Starting from 9 crystals of space group Pmm2, candidates were calculated one by one with PET-OMAD-S in UPET to find one with a minimum optical phonon frequency of 102.62 cm⁻¹, within 3.00 cm⁻¹. Before the search, the bulk modulus of each candidate was already known from earlier calculations:

| candidate | bulk modulus (GPa) |
|---|---|
| Ti3WSi2Ge2 | 148.04 |
| HfTi3Si8 | 132.69 |
| Ti3MoSi2Ge2 | 143.51 |
| Zn3Ag3Sn2 | 73.94 |
| AlGa3Sb2As2 | 54.79 |
| VW3Si4 | 204.36 |
| GaCu6Pb | 105.38 |
| Si5GeSn2 | 68.67 |
| GaIn3Sb3As | 44.45 |

For crystals of space group Pmm2, earlier results indicated that the minimum optical phonon frequency is mostly higher where the bulk modulus is higher. This was used to pick candidates.

1. The search began with AlGa3Sb2As2, whose minimum optical phonon frequency came out as 53.02 cm⁻¹.
2. Since the value was too low, Ti3MoSi2Ge2 was calculated next, as its bulk modulus of 143.51 GPa was higher. The result was 104.62 cm⁻¹.

The search ended here, since this crystal was the one being looked for.